To find the pressure at which Ti2CN (P4/mmm) has a Fermi velocity of 6.374 ×10⁵ m/s, within 0.008 ×10⁵ m/s, a series of LAK calculations was run in VASP 6.6.1. Only the settings 0, 2, 4, 6 and 8 GPa were available for the runs.

Starting from 0 GPa, the first result is 6.229 ×10⁵ m/s. The opening run sat at one end of the available settings, and the value it produced was too low. The remaining candidates all lie on one side, so 4 GPa comes next. Its result is 6.316 ×10⁵ m/s. From the last two runs, a linear estimate puts the target at about 6.7 GPa. The closest setting available is 6 GPa, and there the result is 6.358 ×10⁵ m/s. The last step went in the right direction but not far enough, so the next run is at 8 GPa, further on. It gives 6.399 ×10⁵ m/s. Both neighbouring settings, 6 GPa and 8 GPa, miss the tolerance, although the target of 6.374 ×10⁵ m/s lies between their results. The search therefore reports 6 GPa as the closest, with 6.358 ×10⁵ m/s. Interpolating linearly between the two results gives an estimate of about 6.8 GPa.